We want the band gap of BaSrSeO (P4/mmm) to come to 1.593 eV, give or take 0.007 eV, and we look for the pressure that does this. Each run is a PBE calculation in ABINIT. We can only run the calculation at the following settings: 0, 2, 4 and 6 GPa.

The first run, at 0 GPa, gives 1.688 eV. With the first run at one end of the range giving too high a value, the search can only continue toward the other end. The next step is 4 GPa, which yields 1.595 eV. This is close enough to 1.593 eV, so the search is complete after two runs.